## Finding the strain along [1-100] under uniaxial stress that gives Ga2SeS (P6_3mc) a chosen minimum direct gap

For Ga2SeS (P6_3mc), we look for the strain along [1-100] under uniaxial stress that gives a minimum direct gap of 2.342 eV (within 0.020 eV). Calculations with mBJ in VASP will tell us. The crystal structures were relaxed beforehand, with PBE+D3(BJ). The available settings are -2, -1, 0, +1 and +2 %. No values in between can be computed here.

Run one, at 0 %, gives 2.255 eV. We are too low, and one point says nothing about the slope. Next we run at +2 %, and get 2.073 eV.

A linear estimate from the last two runs puts the target near −1.0 %. We take the closest setting we have, −1 %. The result is 2.338 eV. That is within the tolerance, so the search ends.